Search over share of Na replaced by Li for a chosen Debye temperature of NaBr (rock salt)

Calculations with PBEsol in Quantum ESPRESSO were used to find at which share of Na replaced by Li the Debye temperature of NaBr (rock salt) came to 270.9 K, within 4.0 K. The available settings were limited to 0, 25, 75 and 100 %, and no runs were made at other values.

At 25 %, the starting point, the result was 226.2 K.

The result was too low, and by itself it could not show the direction to take. A run at 100 % followed and gave 278.7 K.

The results at 25 % and 100 % fell on either side of the target, so 75 %, between them, was chosen next. The result was 257.6 K.

75 % and 100 % were neighbouring settings, and the target of 270.9 K lay between their results, but neither result was within the tolerance. The closer one came from 100 %, with 278.7 K. A straight line between the two results reached 270.9 K at about 91 %.